Question: which of 13 crystals that contain tin reaches a mean nearest-neighbour distance of 2.9326 Å, within 0.0500 Å? I compute candidates one by one using PBEsol in VASP 6.6.1. The mean atomic mass is already known for each candidate, as listed below.

```json
[
  {"candidate": "Be2SiSnSbAs3", "structure": "P1", "mean atomic mass (u)": 64},
  {"candidate": "Sn2Se3S", "structure": "C2", "mean atomic mass (u)": 84},
  {"candidate": "In3Sn2", "structure": "Fmmm", "mean atomic mass (u)": 116},
  {"candidate": "CsSn2PCl6", "structure": "P4/mmm", "mean atomic mass (u)": 61},
  {"candidate": "HfSiSn2O8", "structure": "Pmmm", "mean atomic mass (u)": 48},
  {"candidate": "Ga2CdSnO6", "structure": "P-6m2", "mean atomic mass (u)": 47},
  {"candidate": "BaSnS2", "structure": "R-3m", "mean atomic mass (u)": 80},
  {"candidate": "Co2NiCuSn2", "structure": "Immm", "mean atomic mass (u)": 80},
  {"candidate": "HfSiGeSnO8", "structure": "C2", "mean atomic mass (u)": 44},
  {"candidate": "MoSnO5", "structure": "Pm", "mean atomic mass (u)": 42},
  {"candidate": "CaSn3Se3S", "structure": "Pm-3m", "mean atomic mass (u)": 83},
  {"candidate": "Hf3SnO8", "structure": "Pmm2", "mean atomic mass (u)": 65},
  {"candidate": "ZnSnSeS", "structure": "R3m", "mean atomic mass (u)": 74}
]
```

Within crystals that contain tin, earlier results link a higher mean atomic mass to a larger mean nearest-neighbour distance in most cases. I let this steer the search.

First, In3Sn2: 3.2419 Å. Above the target, so the next candidate should have a lower mean atomic mass. CaSn3Se3S, at 83 u, gives 2.9448 Å. It matches the target of 2.9326 Å, and I stop after two runs.